Setting the biaxial strain in the (001) plane for a given density of InPd5As (P4/mmm)

Sought is the biaxial strain in the (001) plane at which InPd5As (P4/mmm) has a density of 10.419 g/cm³ (within 0.020 g/cm³). Calculations with PBE in VASP 6.6.1 are used for this. Only the settings -1, 0, +1 and +2 % can be used for the runs.

A first run at 0 % gives 10.311 g/cm³. It is known that stretching a crystal usually lowers its density. With the current value too low, the search was therefore moved to -1 %, which gave 10.414 g/cm³. Since the tolerance is satisfied, the search stops at this point, after two runs.